### Tuning the effective electron mass of CsZnBP2O8 (P-1) through the share of P replaced by As

For CsZnBP2O8 (P-1), I determine with LDA calculations in VASP the share of P replaced by As at which the effective electron mass comes to 0.566 mₑ within 0.009 mₑ. Calculations were feasible at 25, 50, 75 and 100 % and at no other setting.

I begin at 25 %, where I find 0.695 mₑ. I began at an extreme of the setting range and obtained a value above the target. That left settings on one side only, and I continued with 50 %, which yielded 0.612 mₑ.

The last two runs, joined by a straight line, put the target at roughly 64 %. At 75 %, the nearest available setting, I find 0.562 mₑ. This is close enough to 0.566 mₑ to meet the tolerance, and I stopped there.